**Search among crystals that contain hafnium for a given band gap**

This search looked for a crystal among 12 crystals that contain hafnium whose band gap came to 1.11 eV within 0.20 eV, calculating each candidate in turn with LDA in SIESTA 5.4.2. The geometries used here came from an earlier relaxation with PBEsol. For all candidates, the mean atomic mass had been known in advance:

| candidate | structure | mean atomic mass (u) |
|---|---|---|
| HfSi4C5 | P3m1 | 35.09 |
| HfMoCN | P3m1 | 75.11 |
| Hf3SnO8 | P-43m | 65.18 |
| Hf4CuAg | C2/m | 147.56 |
| Hf4C3N | Pm-3m | 95.50 |
| ZrHf2TiO8 | C222 | 52.01 |
| HfSiC2 | P6_3mc | 57.65 |
| ZrHf3O8 | Amm2 | 62.89 |
| ZrHfPb2O6 | Pm | 78.01 |
| Sc3Hf2N3O4 | Immm | 49.82 |
| HfRuWN3 | I4mm | 84.24 |
| HfSnSe4 | I-4 | 102.18 |

In earlier results for crystals that contain hafnium, those with a higher mean atomic mass had mostly shown a smaller band gap. The candidates were selected on this basis.

1. The first candidate, ZrHf2TiO8, gave a band gap of 2.91 eV.
2. Since the value was above the target, the search moved to a higher mean atomic mass with HfRuWN3, at 84.24 u, which gave 0.00 eV.
3. Following a straight line through the two latest results, the target lay at a mean atomic mass of about 71.95 u. HfMoCN, at 75.11 u, was the nearest of those left and gave 0.00 eV.
4. The result fell short of the target, and HfSiC2, whose mean atomic mass was 57.65 u, was chosen for its lower mean atomic mass. It gave 0.97 eV.

The result matched the target of 1.11 eV within the tolerance, so this crystal was the one sought.